Target: a band gap of 2.87 eV for AgNO2 (Imm2), within 0.01 eV. Variable: strain along [100] under uniaxial stress. Method: HSE06@PBE in GPAW. All calculations start from structures relaxed earlier with r2SCAN+D3(BJ). Only the settings -1.2, 0, +1.2 and +2.4 % are accessible to the calculations.

The first run, at 0 %, gives 2.77 eV. The value is too low. With a single run the direction is unknown, so a second run follows at -1.2 %, giving 2.72 eV. The last two runs define a straight line that meets the target at about +2.4 %. At +2.4 %, the nearest setting available, the result is 2.86 eV. The run at +2.4 % gives 2.86 eV, which meets the target of 2.87 eV. The search is complete after three runs.

The table that follows summarizes every run, in the order in which it was made.

```
strain (%),band gap (eV)
0,2.77
-1.2,2.72
2.4,2.86
```